The target was a mean nearest-neighbour distance of 2.49 Å, within 0.04 Å, and the candidates were 10 crystals of space group R-3m. I calculated them one at a time with MACE-MPA-0 in MACE. For every candidate the mean atomic mass was already available, as listed below.

| candidate | mean atomic mass (u) |
|---|---|
| LiCdO2 | 37.8 |
| KGdTe2 | 112.9 |
| Cr4MoN5 | 37.4 |
| Fe4Co | 56.5 |
| K2Sn2O3 | 51.9 |
| Hf2Ti3N5 | 57.1 |
| Cs4TeS | 115.2 |
| InAgAuPd | 131.5 |
| CuW | 123.7 |
| K2LiLuCl6 | 47.3 |

I relied on a trend seen in earlier results for crystals of space group R-3m: a higher mean atomic mass mostly came with a larger mean nearest-neighbour distance.

The search began with LiCdO2, for which I got 2.24 Å. The result was below the target, so the next candidate needed a higher mean atomic mass. I chose Fe4Co (56.5 u), which gave 2.47 Å. Since that was close enough to 2.49 Å, this crystal was the one sought.